At which biaxial strain in the (001) plane does the volume per atom of Mg5CdO6 (C2/m) come to 10.14 Å³, within 0.02 Å³? We settle this by calculations with PBEsol in VASP 6.6.1. Calculations are available only at the following settings: -0.75, 0, +0.75 and +1.5 %.

The first run, at 0 %, gives 10.02 Å³. The value so far is too low. Since stretching a crystal usually gives it more volume, the next setting to try is +0.75 %, which gives 10.13 Å³. Since this agrees with 10.14 Å³ within the tolerance, the search is complete after two runs.